# Solution: tuning the mean nearest-neighbour distance of Ti3SbO2 (P-3m1) through the pressure

The task is to find the pressure that brings the mean nearest-neighbour distance of Ti3SbO2 (P-3m1) to 2.233 Å within 0.002 Å. I use HISS in the unnamed plane-wave code for each run. The settings available to me are 0, 3, 6, 9 and 12 GPa, and nothing in between.

Starting at 0 GPa, I get 2.245 Å.

6 GPa is the next setting I try, because the value is too high and pressure usually brings the atoms closer together. It yields 2.223 Å.

I draw a straight line through the last two results. It meets the target near 3.3 GPa, so I run at 3 GPa, the closest setting, and get 2.233 Å.

With this I have met the target of 2.233 Å after three runs.

The table below lists every run I made, in the order I made them.

```json
[
  {"pressure (GPa)": 0, "mean nearest-neighbour distance (Å)": 2.245},
  {"pressure (GPa)": 6, "mean nearest-neighbour distance (Å)": 2.223},
  {"pressure (GPa)": 3, "mean nearest-neighbour distance (Å)": 2.233}
]
```